The goal is an effective hole mass of 0.447 mₑ, within 0.090 mₑ. There are 11 crystals that contain germanium to choose from, and each is calculated with PBEsol in VASP only when needed.

Earlier calculations give the band gap of each candidate, listed in the table below.

| candidate | structure | band gap (eV) |
|---|---|---|
| Si6Ge | R3m | 0.4 |
| Li4GeSn3N4O4 | P1 | 1.8 |
| BaAlGeH | P3m1 | 0.7 |
| GePbTeSe | R3m | 0.4 |
| Na2Ga2Si3GeO12 | P1 | 3.9 |
| Cu4SiGeS6 | P1 | 0.5 |
| CaGe2O5 | C2/c | 2.7 |
| SiGeSnC3 | Cm | 0.9 |
| Zr3Mn3Ir3Si2Ge | Imm2 | 0.5 |
| Li2GeN2 | I4/mmm | 1.1 |
| Mg3BeGe4P8 | C2 | 1.0 |

For crystals that contain germanium, the band gap and the effective hole mass mostly rise together in earlier results, with a larger band gap going with a larger effective hole mass. The choice below follows this.

1. We start with GePbTeSe. Its effective hole mass comes out as 0.113 mₑ.
2. The result is too low, so the search moves to a larger band gap. For BaAlGeH, with 0.7 eV, the value is 0.610 mₑ.
3. Since the result is too high, we pick a crystal with a smaller band gap, namely Cu4SiGeS6 (0.5 eV), and get 0.366 mₑ.

Here the search ends, since this is the crystal we wanted.